### Finding the biaxial strain in the (110) plane that gives TaC (rock salt) a chosen density

This section determines the biaxial strain in the (110) plane that brings the density of TaC (rock salt) to 14.01 g/cm³ within 0.02 g/cm³. The calculations use PET-OMat-S in UPET. The calculations cover only the settings 0, +0.75, +1.5 and +2.25 %.

The search opens with a run at 0 %. It yields 14.28 g/cm³.

The value so far is too high. Since stretching a crystal usually lowers its density, the next run moves to +1.5 %, which gives 14.01 g/cm³. This lies within the tolerance, and the search ends after two runs.